From 15 crystals of space group Pm, a crystal is to be identified whose band gap is 1.031 eV, within 0.100 eV. The band gap is obtained one candidate at a time from RPBE calculations in Quantum ESPRESSO. Before these calculations, the structures were relaxed with PBEsol.

Already known for all candidates is the mean atomic mass, listed in the table below.

```
candidate     mean atomic mass (u)
Si3Ge3N8                        30
Ga3InAs2N2                      63
ZrHfTi2Se8                      83
Zn4Te2SeS                       78
Zn4TeSe2S                       72
Rb2S3N2O3                       34
Mg2Zn2Te2SeS                    68
ZrCo2NiGe4                      70
PdPt3Si4                       100
TaSbO5                          55
GaIn3As2N2                      74
HfSi3Ge2N8                      37
Cs2S3N2O3                       44
K2S3N2O3                        25
ZrNiPt2Ge4                     104
```

Among crystals of space group Pm, the band gap has in earlier results mostly fallen as the mean atomic mass rises, and the search is guided accordingly. The search begins with ZrCo2NiGe4. Its band gap is calculated to be 0.000 eV. Since the value is too low, a candidate with a lower mean atomic mass is chosen, namely Cs2S3N2O3 (44 u). The calculation gives 1.125 eV. This lies within the tolerance, and the crystal is accordingly the one sought.